At which share of Ag replaced by Co does the volume per atom of Ag (fcc) come to 16.5 Å³, within 0.4 Å³? Calculations with PBE, run in VASP, are used to settle this. The available settings are 0, 25, 50, 75 and 100 %, and runs at any other setting are not possible.

The first run, at 75 %, gives 12.6 Å³. Because the result is too low and one run cannot tell which way to go, 100 % is tried as a second setting, giving 10.8 Å³.

From the last two points, a linear estimate places the target at roughly 21 %. The run at 25 %, the closest setting on offer, returns 16.5 Å³. With this, the target of 16.5 Å³ is met within the tolerance, and no further runs are needed.